The task is to identify, from 13 crystals that contain molybdenum, a crystal whose Fermi velocity equals 7.9 ×10⁵ m/s within 0.2 ×10⁵ m/s. I proceed candidate by candidate, calculating the Fermi velocity with rSCAN in VASP.

The table below gives the volume per atom for each candidate, as obtained in earlier calculations.

| candidate | structure | volume per atom (Å³) |
|---|---|---|
| MoN | WC type | 10.072 |
| TaMo | Cmmm | 16.700 |
| TiNiWMo | F-43m | 14.425 |
| CrMoC2 | R-3m | 9.659 |
| IrMo | WC type | 14.803 |
| VMoC2 | P-3m1 | 9.885 |
| NbMo | Cmmm | 16.770 |
| IrMo | CsCl type | 15.314 |
| MoB | Cmcm | 10.317 |
| AlMoN2 | P3m1 | 11.082 |
| TaNbMo2 | P4/mmm | 16.627 |
| NbMoSiC | P3m1 | 13.250 |
| TiMoN2 | P-6m2 | 9.827 |

Among crystals that contain molybdenum, a larger volume per atom has mostly gone together with a higher Fermi velocity in earlier results, and I let this guide my choice.

1. A first calculation, for TaMo, gives 6.8 ×10⁵ m/s.
2. Since the value falls short of the target, the next candidate should have a larger volume per atom. I chose NbMo (16.770 Å³) and obtained 7.8 ×10⁵ m/s.

The search is over: this is the crystal that meets the target of 7.9 ×10⁵ m/s.